We seek the share of P replaced by As at which the lattice parameter a of BeSiP2 (R3m) reaches 3.64 Å within 0.01 Å, using calculations with PBEsol in GPAW 26.7.0. The accessible settings are limited to 0, 25, 75 and 100 %.

We start at 100 %, which gives 3.77 Å.

The first run used an extreme setting and gave a value above the target, so only settings on one side remain. The next is 75 %, which gives 3.73 Å.

A straight line through the last two runs reaches the target at about 19 %. The nearest available setting, 25 %, gives 3.65 Å.

This is within tolerance of the target, and the search ends.